# Finding the share of Ga replaced by Tl at which Ga5In3C6 (Pm) reaches a target lattice parameter c

We sought the share of Ga replaced by Tl at which the lattice parameter c of Ga5In3C6 (Pm) reaches 9.6228 Å, within 0.0500 Å, using r2SCAN calculations in VASP. Within this study, runs can be made at 0, 20, 60, 80 and 100 % and at no other setting.

The first run, at 20 %, gives 9.8258 Å.

This is too high. Since one run does not show which direction to take, a second run was made at 60 %, giving 10.0065 Å.

Because the previous step led away from the target, we tried 0 % instead, which yields 9.6121 Å.

This lies within the tolerance, and the search for 9.6228 Å ended after three runs.

Exactly 9.6228 Å would follow at approximately 1.0 %, as interpolated between the runs.